### Searching crystals of space group P6/mmm for a given density

Which of these 15 crystals of space group P6/mmm reaches a density of 8.82 g/cm³, within 0.30 g/cm³? We find out by running PBE in VASP 6.6.1 on one candidate after another. The table below gives the mean atomic mass of each candidate, which is known beforehand.

| candidate | mean atomic mass (u) |
|---|---|
| Zn2SnN3 | 48.58 |
| AgSi2As3 | 64.80 |
| Sr2Re | 120.48 |
| K2Be2Pt | 58.26 |
| SnO | 67.35 |
| Zn2CdO3 | 48.53 |
| PtTe2 | 150.09 |
| RbMg2 | 44.69 |
| In3SbTe2 | 120.24 |
| CsSc | 88.93 |
| Be4Br3F2 | 34.86 |
| BeTe | 68.31 |
| Ga3B2As | 50.95 |
| Mg5ZrN2 | 30.10 |
| TiCo2 | 55.24 |

The choice is guided by earlier results for crystals of space group P6/mmm, in which those with a higher mean atomic mass mostly have a higher density.

1. Our first calculation, for RbMg2, gives 2.02 g/cm³.
2. Below the target, so we choose Sr2Re, whose mean atomic mass of 120.48 u is higher, and obtain 7.82 g/cm³.
3. Since the result is below the target, we pick PtTe2, with a higher mean atomic mass of 150.09 u. Result: 10.54 g/cm³.

Let's close this search. Our rule and the runs so far tell us the right crystal should sit between 120.48 u and 150.09 u in mean atomic mass. There is no remaining candidate in that interval. Of everything we computed, Sr2Re came closest, with 7.82 g/cm³.